You want to know which of 11 crystals that contain oxygen comes to a density of 5.6 g/cm³, give or take 0.1 g/cm³. I work through them one at a time with PET-OMAD-S in UPET. I start from the known mean atomic mass of the candidates, listed here.

```
candidate,mean atomic mass (u)
GeSnO4 (Cmmm),42.6
TiNbO4 (Cmmm),34.1
LiTiO2 (R-3m),21.7
WMoO6 (Cmm2),47.0
KYO2 (R-3m),40.0
ZrHf2TiO8 (C222),52.0
ScAgO3 (P6_3cm),40.2
SrMoO3 (cubic perovskite),46.3
Ba2HfTiO6 (Pmm2),59.7
Sr2CaMoO6 (Fm-3m),40.7
CrWO6 (P4cc),41.5
```

The choice follows a trend from earlier results for crystals that contain oxygen: a higher mean atomic mass mostly comes with a higher density. The first candidate is LiTiO2, with a density of 4.1 g/cm³. That is too low, so I take a crystal with a higher mean atomic mass next: TiNbO4, whose mean atomic mass is 34.1 u. It gives 5.2 g/cm³. From the last two results, a straight line gives about 38.6 u for the mean atomic mass. I take KYO2 (40.0 u), the nearest candidate left, and get 4.2 g/cm³. The result for KYO2 moves away from the target, against the rule of thumb, so the mean atomic mass is not all that counts. Since the result lies below the target, I pick ZrHf2TiO8, whose mean atomic mass is higher at 52.0 u. It gives 6.5 g/cm³. A straight line through the last two results puts the target at a mean atomic mass of about 47.3 u. Of the crystals left, WMoO6 comes nearest (47.0 u), and it gives 5.6 g/cm³. This meets the target 5.6 g/cm³ within the tolerance, and the search ends with this crystal.